# Matching a target effective hole mass within a set of crystals of space group Fm-3m

The task is to find, among 10 crystals of space group Fm-3m, a crystal with an effective hole mass of 0.738 mₑ, within 0.060 mₑ. Each candidate is calculated in turn with r2SCAN in VASP.

The table below lists the band gap for every candidate, taken from earlier calculations.

| candidate | band gap (eV) |
|---|---|
| Cs2PtCl6 | 2.266 |
| CsTlCl3 | 1.249 |
| K3BiCl6 | 4.490 |
| ZrTiPb2O6 | 2.780 |
| TiCd2SiO6 | 1.096 |
| Rb2LiSbI6 | 1.976 |
| La2ScAlSe6 | 1.122 |
| Ba2RuBiO6 | 0.653 |
| K2AuSbCl6 | 0.334 |
| Ca6Sb2AsN | 0.972 |

In earlier results for crystals of space group Fm-3m, band gap and effective hole mass mostly rise together: a larger band gap tends to mean a larger effective hole mass.

The search begins with Ba2RuBiO6, which gives 0.219 mₑ. Since the result is below the target, we pick a crystal with a larger band gap, namely CsTlCl3 (1.249 eV). It gives 0.613 mₑ. We need to go up, so we try a larger band gap: Rb2LiSbI6 at 1.976 eV, which gives 0.865 mₑ. After three runs, the search ends without a match. Judging by the results so far and the rule that guided the search, the crystal we want should have a band gap between 1.249 eV and 1.976 eV, but none of the untried candidates falls in that range. The closest result came from CsTlCl3, at 0.613 mₑ.